### Searching crystals of space group R32 for a given electronic permittivity

The question: which of 14 crystals of space group R32 has an electronic permittivity of 5.289, within 0.100? We calculate the electronic permittivity with PBE in VASP, one candidate at a time.

We start from known values. Earlier calculations give the following band gaps:

\begin{tabular}{lr}
\hline
candidate & band gap (eV) \\
\hline
BaAl2B2O7 & 4.674 \\
LuYAl2O6 & 5.265 \\
ScInO3 & 2.754 \\
ScAl5N6 & 2.759 \\
SiO2 & 5.556 \\
SnO2 & 2.026 \\
NaBe2BO3F2 & 5.642 \\
TiO2 & 3.486 \\
CaHfAl2O6 & 3.860 \\
YAl5N6 & 2.148 \\
CaZrAl2O6 & 3.680 \\
CO2 & 5.733 \\
KBe2BO3F2 & 6.037 \\
BaSc2B2O7 & 4.244 \\
\hline
\end{tabular}

Among crystals of space group R32, a larger band gap mostly goes with a lower electronic permittivity, according to earlier results. That helps us pick the next candidate.

1. The first candidate, SiO2, comes out at 2.114.
2. The value is too low. Going to a smaller band gap, the next candidate is YAl5N6 at 2.148 eV, giving 5.396.
3. Since the result is above the target, we pick ScAl5N6, with a larger band gap of 2.759 eV. Result: 5.276.

Close enough to 5.289. This crystal is the one we were after.